To find which of 12 crystals of space group Pnma has a maximum zone-centre phonon frequency without LO shift within 30.00 cm⁻¹ of 837.61 cm⁻¹, I calculated the candidates in turn with PET-OMat-S, using UPET.

I already had the mean atomic mass for all of them:

```
candidate  mean atomic mass (u)
MnCoN                        43
TiO2                         27
NiSi                         43
LiFeAsO4                     29
ZnAsS                        57
CsSnBr3                      98
LaF3                         49
NiGe                         66
ZnSbS                        73
ZnBiS                       102
Rh2P                         79
CaCuBi                      104
```

Among crystals of space group Pnma, a higher mean atomic mass has mostly gone with a lower maximum zone-centre phonon frequency without LO shift in earlier results. I let that steer which candidate to try.

The first crystal I calculated was NiSi, which gave 410.27 cm⁻¹. That was too low. I tried TiO2 next, with a mean atomic mass of 27 u, which is lower, and found 979.13 cm⁻¹. A straight line through the last two results puts the target at a mean atomic mass of about 31 u. Of the crystals left, LiFeAsO4 comes nearest (29 u), and it gave 841.11 cm⁻¹. So this one fits, and I did not need to look further.